Electronic permittivity among crystals that contain silicon

We have 15 crystals that contain silicon. We want one whose electronic permittivity is 3.59, give or take 0.10. Candidates are calculated one by one with PBEsol in VASP 6.6.1. Below is the minimum direct gap for each candidate. These values come from earlier calculations.

| candidate | structure | minimum direct gap (eV) |
|---|---|---|
| Mg2SiSnN4 | I-4 | 2.41 |
| KAlSiO4 | P6_3 | 4.61 |
| Hf2TiSiO8 | I-4m2 | 3.76 |
| Cd2MoSiO7 | Cm | 2.42 |
| KSrSiO3F | P-6m2 | 2.92 |
| Cd2SiGeO6 | R3 | 2.12 |
| Si3SnO8 | P-4 | 3.94 |
| HfTiSi2O8 | I-4m2 | 2.78 |
| SiGeO4 | I-4m2 | 4.13 |
| Hf3Si3N8 | R3 | 2.72 |
| ZnSiO3 | R32 | 3.58 |
| SiGe3O8 | Cmmm | 2.23 |
| TiSi2O6 | C222 | 4.26 |
| Hf2SiGeO8 | Cmmm | 1.58 |
| HfSi2GeO8 | C2/m | 3.24 |

For crystals that contain silicon, earlier results link minimum direct gap and electronic permittivity. Where the minimum direct gap is larger, the electronic permittivity is mostly lower. That steers the search. Our first choice is Hf2SiGeO8. The calculation gives 4.53. The result is above the target. We move to SiGe3O8, with a larger minimum direct gap of 2.23 eV. Its result is 4.13. A straight line through the last two results puts the target at a minimum direct gap of about 3.11 eV. Of the candidates left, HfSi2GeO8 comes nearest, at 3.24 eV, and it gave 4.17. The result for HfSi2GeO8 moved away from the target, against the rule of thumb. So the minimum direct gap is not all that counts. We carry on. A larger minimum direct gap should bring the value down. So we try Hf2TiSiO8, at 3.76 eV. The result is 4.51. Hf2TiSiO8 does not follow the rule of thumb. Its result is further from the target. Other things besides the minimum direct gap matter, so we press on. A larger minimum direct gap should bring the value down. So we try KAlSiO4, at 4.61 eV. The result is 2.48. Drawing a straight line through the last two results suggests a minimum direct gap of about 4.15 eV. Next is SiGeO4, which comes nearest with 4.13 eV. It returns 3.61. That matches 3.59. The search ends after six runs.